We want a Young's modulus of 113 GPa for SiGe (Pmma), within 3 GPa. The setting to change is the share of Ge replaced by Sn. All runs are PBE calculations in the unnamed code. We can only run the calculation at 0, 25, 50, 75 and 100 %. No other settings are available.

At 75 %, the first run gives 94 GPa. The value is too low. We do not yet know the direction, so a second run is made at 100 %. The result is 83 GPa. The linear estimate from the last two runs is about 32 %. The closest setting we can use is 25 %. There the result is 119 GPa. The runs at 25 % and 75 % bracket the target. The next run is at 50 %, in between. The result is 105 GPa. We end with the pair 25 % and 50 %. They are neighbours, and their results lie on either side of 113 GPa. Neither is within the tolerance. The closer one is 25 %, at 119 GPa. Along a straight line between the two results, the target would be reached at about 36 %.